## Locating the pressure at which Sr2HfNbO6 (P4/mmm) reaches a target mean nearest-neighbour distance

Calculations with r2SCAN in the unnamed code determine at which pressure the mean nearest-neighbour distance of Sr2HfNbO6 (P4/mmm) comes to 2.176 Å within 0.002 Å. The available settings are limited to 0, 3, 6 and 9 GPa.

The search begins at 0 GPa, which gives 2.198 Å.

We know that pressure usually brings the atoms closer together. As the present value is too high, the search continues with 3 GPa and obtains 2.187 Å.

From a straight line through the two most recent runs, the target lies at roughly 6.0 GPa. At 6 GPa, the closest available setting, we find 2.176 Å.

The result meets the target of 2.176 Å within the tolerance, so the search stops after three runs.